The question addressed here is what uniaxial strain along x gives Cu2ZnSnS4 (I-4) a volume per atom of 20.89 Å³, to within 0.03 Å³. Each step is a calculation with PBE, carried out in the unnamed code. The available settings are limited to 0, +0.75, +1.5, +2.25 and +3 %.

The first run, at 0 %, gives 20.44 Å³. It is known that stretching a crystal usually gives it more volume. As the value at this point was too low, +0.75 % was chosen next and returned 20.59 Å³. On a straight-line estimate the target falls at about +2.25 %, so the next run is at the nearest setting, +2.25 %. It gives 20.90 Å³. As this is close enough to the target of 20.89 Å³, no further runs were needed.